To find out at which biaxial strain in the (001) plane the density of Cu3AsS4 (Pmn2_1) equals 4.272 g/cm³ to within 0.006 g/cm³, a series of PBE calculations was run in GPAW 26.7.0. Only the settings -1, -0.5, 0, +0.5 and +1 % were available for the runs.

A first run was made at −0.5 % and gave 4.370 g/cm³. Physics gives a clear hint here: stretching a crystal usually lowers its density. With the value too high, the next setting to try was +0.5 %, and it produced 4.307 g/cm³. Drawing a straight line through the last two results, the target would be reached at about +1.06 %. The closest setting available is +1 %, and it gives 4.276 g/cm³. This meets the target of 4.272 g/cm³ within the tolerance, which brought the search to an end.